Matching a wanted mean nearest-neighbour distance for ZrTe (WC type) by adjusting the biaxial strain in the (0001) plane

For ZrTe (WC type), which biaxial strain in the (0001) plane brings the mean nearest-neighbour distance to 2.9321 Å, within 0.0008 Å? Each trial is a PBE calculation in VASP. The available settings are -0.75, 0, +0.75 and +1.5 %. There are no runs at any other setting.

The first calculation, at 0 %, yields 2.9299 Å.

Current value: too low. The physics says that stretching a crystal usually moves its atoms apart, so the next setting is +0.75 %, and it yields 2.9339 Å. 0 % and +0.75 % are neighbouring settings, and the target of 2.9321 Å lies between their results. Neither result is within the tolerance, so no setting qualifies. The closest is +0.75 %, at 2.9339 Å. A straight line between the two results reaches 2.9321 Å at about +0.41 %.